The task: find one of 10 crystals that contain oxygen whose band gap is 2.4 eV, within 0.1 eV. We calculate candidates one by one with LDA in GPAW.

The table below shows the mean nearest-neighbour distance for each candidate, taken from earlier calculations.

| candidate | structure | mean nearest-neighbour distance (Å) |
|---|---|---|
| KAlO2 | Fd-3m | 2.1151 |
| RbNbO3 | cubic perovskite | 2.1553 |
| LuTaO4 | I-4m2 | 1.9862 |
| TiSnPb2O6 | Pmm2 | 2.0292 |
| Ta2O5 | I4/mmm | 1.8888 |
| SrCd3O4 | Pm-3m | 2.3718 |
| SiGeO4 | I-4 | 1.6487 |
| Bi2O3 | Pn-3m | 2.3635 |
| NaWO3 | cubic perovskite | 2.0763 |
| Ba2ZrTiO6 | Fm-3m | 2.1545 |

The choice follows a trend from earlier results for crystals that contain oxygen: a larger mean nearest-neighbour distance mostly comes with a smaller band gap.

We start with KAlO2. The result is 2.9 eV. The result lies above the target. The next candidate needs a larger mean nearest-neighbour distance. We take RbNbO3 (2.1553 Å) and get 1.5 eV. This is too low. So we pick a crystal with a smaller mean nearest-neighbour distance: Ba2ZrTiO6, with 2.1545 Å. It gives 2.4 eV. That matches the target of 2.4 eV, and we stop here after three runs.